At which biaxial strain in the (001) plane does the volume per atom of HfSiGe2O8 (Pm) reach 9.927 Å³, to within 0.010 Å³? Calculations with SevenNet-0 in SevenNet are used to find out. Calculations can be run only at the following settings: -1.6, -0.8, 0, +0.8 and +1.6 %.

A first calculation at 0 % yields 10.005 Å³.

So far the result is too high. Given that stretching a crystal usually gives it more volume, the setting on the side indicated is -0.8 %, and it yields 9.934 Å³.

Since this is close enough to 9.927 Å³, the search ends at this point.